## Which shear strain between [100] and [010] gives Al6Sb3As2P (Cm) the minimum direct gap I want

I wanted the shear strain between [100] and [010] at which Al6Sb3As2P (Cm) has a minimum direct gap of 1.006 eV, to within 0.007 eV. To find it, I ran HSE06@PBE in GPAW. Before these calculations, the structures had been relaxed with PBEsol. I have 0, +0.75, +1.5 and +2.25 % to choose from when setting up runs, and nothing in between.

At +0.75 % the result is 1.060 eV. That is too high, and one run does not show which way to go, so I tried 0 %. It gives 1.092 eV. A straight line through the last two runs reaches the target at about +2.02 %. The nearest setting available is +2.25 %, which gives 0.987 eV. The linear estimate from the last two points is about +1.84 %. I ran the closest available setting, +1.5 %, and got 1.024 eV. The two neighbouring settings +1.5 % and +2.25 % enclose the target of 1.006 eV, but both results miss it by more than the tolerance. The best I have is +1.5 %, which gives 1.024 eV. By linear interpolation, the target would sit at about +1.86 %.